# Searching crystals of space group P3m1 for a target bulk modulus

Among 9 crystals of space group P3m1, we want one whose bulk modulus comes to 76.0 GPa, within 0.8 GPa. Calculations run one candidate at a time with Stillinger-Weber in LAMMPS. From earlier calculations, the mean nearest-neighbour distance is already known for every candidate:

| candidate | mean nearest-neighbour distance (Å) |
|---|---|
| Zn3CdTe2SeS | 2.52 |
| Zn6Se5S | 2.43 |
| Cd2Hg2TeS3 | 2.56 |
| Zn2CdHg3Se6 | 2.53 |
| CdHg3TeS3 | 2.56 |
| Zn5HgSe3S3 | 2.41 |
| Zn2Cd4TeS5 | 2.46 |
| Cd5HgTe6 | 2.80 |
| Zn2HgSeS2 | 2.41 |

Past results for crystals of space group P3m1 point the way: a larger mean nearest-neighbour distance has mostly come with a lower bulk modulus, and the choice follows from that.

The search begins with Cd5HgTe6. Its bulk modulus is 42.6 GPa. That is too low, so a crystal with a smaller mean nearest-neighbour distance is next: Zn2Cd4TeS5, whose mean nearest-neighbour distance is 2.46 Å. It gives 73.1 GPa. A straight line through the last two results puts the target at a mean nearest-neighbour distance of about 2.43 Å. Of the candidates left, Zn6Se5S comes nearest (2.43 Å), and it gives 68.9 GPa. With Zn6Se5S, the result went the wrong way despite the rule of thumb. The mean nearest-neighbour distance is not the whole story, but we continue. Since we fell short, the next choice is Zn5HgSe3S3, with a smaller mean nearest-neighbour distance of 2.41 Å. Its result is 75.9 GPa. This crystal meets the requirement, which finishes the search after four runs.